# Search among films with (100) faces for a given minimum direct gap

Goal: which of 12 films with (100) faces has a minimum direct gap of 0.9 eV, within 0.1 eV? Minimum direct gap calculated one candidate at a time, with r2SCAN in VASP. Earlier calculations give the mean nearest-neighbour distance of each candidate. They are listed below.

| candidate | crystal structure | film | mean nearest-neighbour distance (Å) |
|---|---|---|---|
| GaInAs2(100) | Pmn2_1 | 4.1 Å | 2.447 |
| NaZnSb(100) | P4/nmm | 11.0 Å | 2.836 |
| RbAuI3(100) | C2/m | 17.6 Å | 2.857 |
| ZrTiO4(100) | Pmma | 3.9 Å | 1.901 |
| AlGa2N3(100) | Cmc2_1 | 14.2 Å | 1.886 |
| GaTlSe2(100) | I4/mcm | 4.0 Å | 2.639 |
| MgSb2O6(100) | P4_2/mnm | 4.7 Å | 1.930 |
| Pb2SeS(100) | P4/nmm | 4.2 Å | 2.772 |
| Sc3InN4(100) | I4/mmm | 11.3 Å | 2.222 |
| ZrO2(100) | P4_2/nmc | 9.0 Å | 2.061 |
| TaNO(100) | P2_1/c | 14.7 Å | 1.996 |
| YClO(100) | P4/nmm | 5.8 Å | 2.400 |

For films with (100) faces, a larger mean nearest-neighbour distance mostly goes with a smaller minimum direct gap. That is from earlier results. We use it to pick the next candidate.

First candidate: Pb2SeS(100). Minimum direct gap: 2.0 eV.

Too high. Next comes RbAuI3(100), whose mean nearest-neighbour distance is larger at 2.857 Å. Its result is 0.9 eV.

The crystal we looked for is found. The search ends.